### Finding the pressure that gives CoRuSi4 (R-3m) a chosen density

The aim here is to find the pressure at which the density of CoRuSi4 (R-3m) reaches 5.392 g/cm³, to within 0.010 g/cm³. This was done with calculations using PET-OMat-S in UPET. Because the available runs cover just 0, 2, 4 and 8 GPa, the question can only be answered to the resolution of these settings.

Starting at 0 GPa gives a value of 5.366 g/cm³.

It is known that pressure raises the density. As the result up to this point was too low, this pointed towards 4 GPa, which gave 5.495 g/cm³.

The target lies between the results at 0 GPa and 4 GPa, so the next run was at 2 GPa, between the two. It gives 5.432 g/cm³.

Although 5.392 g/cm³ falls between the results for the adjacent settings 0 GPa and 2 GPa, neither result is within the tolerance, so no suitable setting was found. The best available is 0 GPa, which gives 5.366 g/cm³. A linear estimate between the two places the target at about 0.8 GPa.

All the calculations mentioned so far are collected in the table below, in chronological order.

```
pressure (GPa)  density (g/cm³)
0                         5.366
4                         5.495
2                         5.432
```